Product of resistivity and mean free path among crystals that contain copper

The aim is to identify, among 8 crystals that contain copper, a crystal with a product of resistivity and mean free path within 0.200 ×10⁻¹⁶ Ω m² of 6.624 ×10⁻¹⁶ Ω m². The product of resistivity and mean free path is obtained with PBEsol in GPAW for a single candidate at a time. Previous calculations have established the volume per atom of all candidates. The values are collected in the table that follows.

```
candidate  structure  volume per atom (Å³)
CoCu          P4/mmm                  11.0
Al2NiCu         P3m1                  13.1
Cu2Ag         I4/mmm                  13.2
SrCu2Ge2      I4/mmm                  18.1
ScCu       CsCl type                  16.6
Al2CuPt         P3m1                  14.5
Al3CuPt         P3m1                  15.4
AlCuPt          P3m1                  13.9
```

Within crystals that contain copper, earlier calculations show that a larger product of resistivity and mean free path mostly accompanies a larger volume per atom. Candidates are chosen with this in mind. The search begins with ScCu. Its product of resistivity and mean free path is calculated to be 9.523 ×10⁻¹⁶ Ω m². Since the value is too high, Al2CuPt is calculated next, its volume per atom (14.5 Å³) being smaller. The result is 9.201 ×10⁻¹⁶ Ω m². Being too high, this result points to a crystal with a smaller volume per atom. The choice falls on Al2NiCu (13.1 Å³), which yields 9.602 ×10⁻¹⁶ Ω m². The result for Al2NiCu moved away from the target, contrary to the rule of thumb. The volume per atom is therefore not the only factor, and the search continues. A smaller volume per atom is called for, as the last value was too high. For CoCu, with a volume per atom of 11.0 Å³, the calculation gives 6.601 ×10⁻¹⁶ Ω m². Its value lies within the tolerance, and this crystal is accordingly the one that was sought. The search required four runs.